# Maximum zone-centre phonon frequency without LO shift of TiC (rock salt) as a function of pressure

TiC (rock salt): the pressure that gives a maximum zone-centre phonon frequency without LO shift of 471.0 cm⁻¹ within 1.0 cm⁻¹ is sought. Each run uses MACE-MPA-0 in MACE 0.3.16. We can compute at 0, 2.5, 5 and 7.5 GPa, and at no setting in between.

The starting run, at 0 GPa, yields 461.0 cm⁻¹. Run one sat at the edge of the available settings and came out too low. With one side left to search, 5 GPa is next. Result: 480.1 cm⁻¹. The last two runs put the target at about 2.6 GPa on a straight line. The closest setting, 2.5 GPa, gives 470.8 cm⁻¹. This is within tolerance of the target, so the search ends.